### Screening crystals that contain silicon for a wanted band gap

For a set of 9 crystals that contain silicon, the task is to find one with a band gap of 4.3 eV, within 0.2 eV. Candidates are calculated one by one with revPBE in Quantum ESPRESSO. Before these calculations, the structures were relaxed with a different method, PBEsol. The candidates and their known mean atomic masses are listed in the table.

```
candidate,mean atomic mass (u)
Co2Pd2Si3Ge (Pm),60.95
SiSeS (P1),46.37
Ga2Si2O7 (C2/c),27.96
Si10GeSn (Pm),39.35
BeFeNiSi (F-43m),37.91
Pd2SiGe (P2_1/m),78.39
HfNb2Si3 (Cmmm),74.76
SiGeCO6 (P2),23.19
HfSiC2 (P3m1),57.65
```

Among crystals that contain silicon, a higher mean atomic mass has mostly come with a smaller band gap in earlier results. The search used this to decide which candidate to try. We start with Pd2SiGe, which gives a band gap of 0.0 eV. The value lies below the target. The next candidate, BeFeNiSi, has a lower mean atomic mass of 37.91 u and gives 0.0 eV. This is too low, so a crystal with a lower mean atomic mass is next: SiGeCO6, whose mean atomic mass is 23.19 u. It gives 4.6 eV. The last two results give a linear estimate of about 24.15 u for the mean atomic mass. Among the candidates left, Ga2Si2O7 is closest with 27.96 u, and its result is 4.2 eV. This is within the tolerance, and the search ended after four runs with this crystal.